Among 11 crystals of space group P4/mmm, we look for one with a Young's modulus of 144.52 GPa within 9.00 GPa, calculating candidates one at a time with PET-OMat-S in UPET. The volume per atom of each candidate, known from earlier calculations, is listed below.

| candidate | volume per atom (Å³) |
|---|---|
| NaLiCl2 | 20.401 |
| CuGeTeSe | 21.560 |
| V2GaNiN | 11.736 |
| SrYFe2O5 | 12.861 |
| Fe5Ni2Pt3 | 12.572 |
| HfAl | 18.796 |
| TiTaAg2 | 17.395 |
| ZnPt | 14.619 |
| NbRu6Mo | 14.560 |
| Zn5NiCu4 | 12.765 |
| TaAlRu2 | 14.836 |

Among crystals of space group P4/mmm, a larger volume per atom has mostly gone with a lower Young's modulus in earlier results. The choice is guided by this.

The search begins with V2GaNiN, with a Young's modulus of 177.34 GPa.

A larger volume per atom should lower the result, so SrYFe2O5 (12.861 Å³) is calculated next, giving 145.28 GPa.

The search therefore ends here, with this crystal as the one sought.